The volume per atom of TaNbO5 (Pmc2_1) as a function of biaxial strain in the (010) plane: locating the target

The question for TaNbO5 (Pmc2_1) is at which biaxial strain in the (010) plane its volume per atom reaches 17.749 Å³, within 0.060 Å³. We are answering it with PBEsol calculations in VASP. The available settings are -1.2, 0, +1.2 and +2.4 %, and nothing in between can be run.

First up is the run at 0 %, which gives 17.294 Å³.

So far the result is too low. Since stretching a crystal usually gives it more volume, we moved to +1.2 % next, and that gave 17.740 Å³. With that inside the tolerance, we can stop. The search used two runs altogether.